# Finding a match for a given maximum zone-centre phonon frequency without LO shift in crystals that contain aluminium

This memo tracks a search over 12 crystals that contain aluminium. Target maximum zone-centre phonon frequency without LO shift: 492.91 cm⁻¹, within 30.00 cm⁻¹. Runs use PBE in VASP, one crystal at a time. The table lists the volume per atom for each candidate, from earlier calculations.

```
candidate   structure  volume per atom (Å³)
AlIn5Sb6           Cm                 35.44
TaAlB4           Pmmm                  8.86
Al4CuIr          I422                 15.41
YAlN2           P-6m2                 14.16
Al2CoAg        P4/mmm                 14.15
NaAlMo2O8          P2                 11.23
Al2BN3           Immm                  7.52
AlB2N3           Imm2                  7.36
AlCo        CsCl type                 11.59
ZrAl          WC type                 20.10
Al3BSb2As2       Pmm2                 24.00
AlNiCuAg        F-43m                 13.68
```

Earlier results for crystals that contain aluminium show that a larger volume per atom mostly goes with a lower maximum zone-centre phonon frequency without LO shift. This guides the choice.

1. We start with TaAlB4. Result: 958.33 cm⁻¹.
2. The result is above target. We move to a larger volume per atom and pick Al3BSb2As2 (24.00 Å³). Result: 509.85 cm⁻¹.

That matches the target of 492.91 cm⁻¹. This is the crystal sought.